We want to find the pressure at which Zr3Hf2O10 (R-3m) has a lattice parameter c of 44.08 Å, within 0.02 Å. To find it, we use calculations with PBE, carried out in SIESTA 5.4.2. Calculations are available only at the following settings: 0, 2, 4, 6 and 8 GPa.

We start at 6 GPa and obtain 43.99 Å. The value so far is too low. Since pressure usually shortens the lattice parameters, the next setting should lie on the side this indicates, so we try 4 GPa. It gives 44.07 Å. This lies close enough to the target, and we stop here.